The biaxial strain in the (110) plane that gives GaInN2 (P-4m2) a chosen phonon-limited electron mobility at 300 K normal to the strained plane

At which biaxial strain in the (110) plane does the phonon-limited electron mobility at 300 K normal to the strained plane of GaInN2 (P-4m2) reach 3001.22 cm²/(V s)? A deviation of 40.00 cm²/(V s) is allowed. The runs use PBEsol in Quantum ESPRESSO. The mobility also draws on other calculations: HSE06 bands from VASP, and GGA electron–phonon couplings from Quantum ESPRESSO. The settings at which a calculation may be performed are restricted to -2, -1, 0, +1 and +2 %.

A first calculation at +1 % gives 3108.61 cm²/(V s).

Too high so far. One point cannot show the trend. The next run is at +2 %, and it gives 3350.08 cm²/(V s).

That step was in the wrong direction. So 0 %, on the other side, is next. It gives 3016.64 cm²/(V s).

The target is 3001.22 cm²/(V s), and this is within the tolerance. We stop here.